### Search among films that contain zinc for a given net spin moment per atom

Which of 14 films that contain zinc has a net spin moment per atom of 1.722 μB, within 0.060 μB? Candidates are calculated one at a time with PBE in GPAW.

The table lists the density of states near the Fermi level for each candidate, taken from earlier calculations.

```
candidate,crystal structure,film,DOS within 0.2 eV of the Fermi level (states/eV per atom)
ZnFeCo2(110),P4/mmm,6.1 Å,1.000
Zn3CuO4(10-10),–,"11 Å, Cu at the surface",0.320
Mn3Zn3Te4Se2(10-10),–,"11 Å, Se at the surface",0.278
Mn2ZnAl(110),P4/mmm,3.9 Å,0.928
MnZnTe2(10-10),P-3m1,10.7 Å,0.392
MnZn(110),CsCl type,8.5 Å,0.887
ZnCo(10-10),NiAs type,6.8 Å,0.893
MnZn2Cu(110),P4/mmm,7.7 Å,0.624
Mn3Zn2Al(110),P4/mmm,7.8 Å,0.902
Zn2CrTe3(010),Imm2,13.2 Å,0.435
Zn2CuO3(110),–,"10 Å, Cu at the surface",0.328
Mn3Zn3Te4S2(10-10),–,"11 Å, S at the surface",0.450
MnZnPd2(110),Pmmm,9.0 Å,0.398
ZnFeNiSn(110),P4mm,4.3 Å,0.803
```

Within films that contain zinc, candidates with a higher density of states near the Fermi level have mostly shown a larger net spin moment per atom in earlier results, which directs the selection.

Starting with Zn2CuO3(110), the result is 0.129 μB. To raise the result, Mn2ZnAl(110) is tried, with a higher density of states near the Fermi level of 0.928 states/eV per atom. It gives 1.750 μB. The crystal therefore meets the target 1.722 μB, which completes the search.